### Screening crystals of space group P-3m1 that contain carbon for a wanted value of the minimum optical phonon frequency

Target: a minimum optical phonon frequency of 94 cm⁻¹, within 6 cm⁻¹, among 10 crystals of space group P-3m1 that contain carbon. Method: r2SCAN in VASP, one candidate per run.

The table below summarises the volume per atom for each candidate, taken from earlier calculations.

```
candidate,volume per atom (Å³)
Sc3C2I,17.1
Sc3C2Br,15.9
Ti2CN,9.9
K2PtC2,23.8
Cs2PtC2,29.4
Rb2PtC2,26.3
SiC,10.6
Zr2CN,12.6
Hf2CN,12.0
Sc3C2Cl,15.1
```

For crystals of space group P-3m1 that contain carbon, earlier results suggest that the volume per atom and the minimum optical phonon frequency mostly move in opposite directions. Candidates with a larger volume per atom are therefore expected to have a lower minimum optical phonon frequency.

1. We start with Ti2CN. Its minimum optical phonon frequency comes out as 245 cm⁻¹.
2. The value is too high. We move to a larger volume per atom and take K2PtC2 (23.8 Å³), which gives 57 cm⁻¹.
3. Because the last result falls short of the target, Sc3C2I is taken next for its smaller volume per atom of 17.1 Å³. Its result is 69 cm⁻¹.
4. Since the value is too low, the next crystal should have a smaller volume per atom. The choice is Sc3C2Cl, at 15.1 Å³, and it yields 112 cm⁻¹.
5. Assuming a linear relation through the last two results, the target corresponds to a volume per atom of about 15.9 Å³. The remaining candidate closest to this is Sc3C2Br, with a volume per atom of 15.9 Å³, and it yields 82 cm⁻¹.

The search is concluded at this step. Given the rule that guided it and the values obtained, the volume per atom sought lies between 15.1 Å³ and 15.9 Å³. Among the candidates that have not been tried, there is none in this range. For comparison, the closest result was that of Sc3C2Br, at 82 cm⁻¹, after five runs in total.